Matching a required bulk modulus within crystals of 5 elements

The search covers 13 crystals of 5 elements. Bulk modulus is calculated successively with PET-MAD-S 1.6 in UPET until a value within 5.0 GPa of 41.3 GPa is found. Values of the mean nearest-neighbour distance, known from earlier calculations, are:

```
candidate               mean nearest-neighbour distance (Å)
Y3ScIn4B4N12 (P3m1)                                  1.8786
CdCu2SnSe2S2 (P1)                                    2.3756
Al3Ga2InP5N (Cm)                                     2.2299
Cs3RbLi2In2I12 (R3m)                                 3.1576
HfSiGePbO8 (P-1)                                     1.8675
Si6Ge4SnPbC4 (Pm)                                    2.0713
Mg3Zn3Cd4Hg2S12 (P31m)                               2.4348
Ba2Cd2BiAsF2 (P4mm)                                  2.7489
Al2Ga3InAs4N2 (Cm)                                   2.1345
Zn3Cd3Te4SeS (P1)                                    2.5744
AlGaIn2SbAs3 (Amm2)                                  2.5478
ZrHf3SiCN2 (P1)                                      2.1965
ScAlCu2SeS3 (P1)                                     2.3110
```

Among crystals of 5 elements, a larger mean nearest-neighbour distance has mostly gone with a lower bulk modulus in earlier results, and the search uses this.

The search starts with Al2Ga3InAs4N2, which gives 88.4 GPa. Since the value is above the target, Mg3Zn3Cd4Hg2S12 is chosen for its larger mean nearest-neighbour distance (2.4348 Å). Result: 61.1 GPa. Linear estimate from the last two results: mean nearest-neighbour distance ≈ 2.6526 Å. Nearest remaining candidate: Zn3Cd3Te4SeS (2.5744 Å), result 45.5 GPa. This is the crystal being searched for, and the search ends.